The aim is to find the biaxial strain in the (001) plane at which TiGeO4 (Cmmm) has a density of 4.914 g/cm³, within 0.010 g/cm³. Method: optB88-vdW in CP2K. The search is limited to -1.6, -0.8, 0, +0.8 and +1.6 %, as runs at other settings are not possible.

A run at 0 % yields 4.972 g/cm³.

The value so far is too high. Since stretching a crystal usually lowers its density, the next setting is +0.8 %. It gives 4.915 g/cm³. This meets the target of 4.914 g/cm³ within the tolerance, and the search ends after two runs.